Among 11 crystals of space group Pm-3m, the search is for a crystal with a density of 5.847 g/cm³, within 0.200 g/cm³, and the candidates are taken one by one and calculated with BLYP using VASP.

The table below lists the candidates together with their mean atomic mass, which is already known.

| candidate | mean atomic mass (u) |
|---|---|
| Te | 127.60 |
| Sc | 44.96 |
| Cu | 63.55 |
| Fe | 55.84 |
| V | 50.94 |
| Pb | 207.20 |
| Cr | 52.00 |
| Rb | 85.47 |
| CaH4 | 8.82 |
| Ca | 40.08 |
| Zn | 65.38 |

Among crystals of space group Pm-3m, a higher mean atomic mass has mostly gone together with a higher density in earlier results, which provides a guide for the search.

The first crystal calculated is CaH4, which gives 0.953 g/cm³. Because the value is below the target, Rb is tried next, since its mean atomic mass of 85.47 u is higher. It returns 1.280 g/cm³. This falls short of the target, and the search therefore turns to a crystal with a higher mean atomic mass, namely Pb (207.20 u). Its result is 9.195 g/cm³. With the value too high, the next choice is Te, which has a lower mean atomic mass of 127.60 u and gives 5.912 g/cm³. This crystal thus meets the target of 5.847 g/cm³, which concludes the search.